Which of 11 films with (100) faces that contain sulfur has a band gap of 1.30 eV, within 0.08 eV? The band gap is calculated with PBEsol in VASP 6.6.1, one candidate at a time. The following table gives the mean nearest-neighbour distance for every candidate, taken from earlier calculations.

```
candidate        crystal structure                    film  mean nearest-neighbour distance (Å)
Si5S2O8(100)                     –  10 Å, S at the surface                                 1.81
CdHgS2(100)                 Pmn2_1                   4.2 Å                                 2.44
Zn6TeSe3S2(100)                 C2                   6.0 Å                                 2.33
MgZn3S4(100)                Pmn2_1                   3.8 Å                                 2.26
CdHg4S5(100)                  Imm2                   6.2 Å                                 2.49
WSO(100)                      Cmmm                  13.8 Å                                 2.08
RbAuS(100)                    Cmcm                  13.2 Å                                 2.64
KCuS2(100)                    Cmcm                  13.5 Å                                 2.41
RuS2(100)                     Pnnm                   4.5 Å                                 2.16
CrCS(100)                   Pmn2_1                   5.8 Å                                 1.79
NbVS4(100)                    Cmmm                   8.2 Å                                 2.30
```

Earlier results for films with (100) faces that contain sulfur show that those with a larger mean nearest-neighbour distance mostly also have a larger band gap, and this guides the choice among the candidates. The first candidate is WSO(100), whose band gap comes out as 0.00 eV. The last result lies below the target, which points to a crystal with a larger mean nearest-neighbour distance. KCuS2(100), at 2.41 Å, produces 0.31 eV. With the value below the target, CdHg4S5(100) is chosen for its larger mean nearest-neighbour distance of 2.49 Å. Its result is 1.01 eV. The result falls short of the target, and the search turns to a larger mean nearest-neighbour distance. The choice is RbAuS(100), at 2.64 Å, which yields 1.85 eV. The results gathered so far, read alongside the guiding rule, place the mean nearest-neighbour distance of the sought crystal somewhere between 2.49 Å and 2.64 Å. No untested candidate sits within those bounds, and so the search ends here. The closest value came from CdHg4S5(100), with 1.01 eV.